**Adjusting the strain along [1-100] under uniaxial stress to set the band gap of W3Te4Se2 (P3m1)**

The question here is which strain along [1-100] under uniaxial stress brings the band gap of W3Te4Se2 (P3m1) to 0.351 eV within 0.007 eV, and we address it with rev-vdW-DF2 in Quantum ESPRESSO 7.5. Because the runs could be performed only at -1.6, -0.8, 0, +0.8 and +1.6 %, the search for the wanted value is restricted to these settings.

We begin at -1.6 %, which yields 0.500 eV. With the first run at a limit of the range and its value too high, the search could move in one direction only. It turned next to 0 %, and the result was 0.429 eV. The straight line through the two latest points crosses the target at about +1.76 %, and the nearest available setting, +1.6 %, yields 0.355 eV. With 0.355 eV at +1.6 %, the target of 0.351 eV is met, and the search ends after three runs.